The question is which strain along [0001] under uniaxial stress brings the volume per atom of MoN (NiAs type) to 9.720 Å³ within 0.010 Å³. I calculate this with PBEsol in VASP 6.6.1. I can give results for -2.4, -1.2, 0, +1.2 and +2.4 % only, since these are the settings at which runs are possible.

I start at 0 %, which gives 9.769 Å³.

The last result was too high. Since stretching a crystal usually gives it more volume, the target lies toward −2.4 %, and that run gave 9.672 Å³.

Drawing a straight line through the last two results, I expect the target at about −1.2 %. At −1.2 %, the nearest setting, I get 9.721 Å³.

That is close enough to the target of 9.720 Å³, and the search ends here.

All runs mentioned so far are summarized below, in the order they were done.

| strain (%) | volume per atom (Å³) |
|---|---|
| 0 | 9.769 |
| −2.4 | 9.672 |
| −1.2 | 9.721 |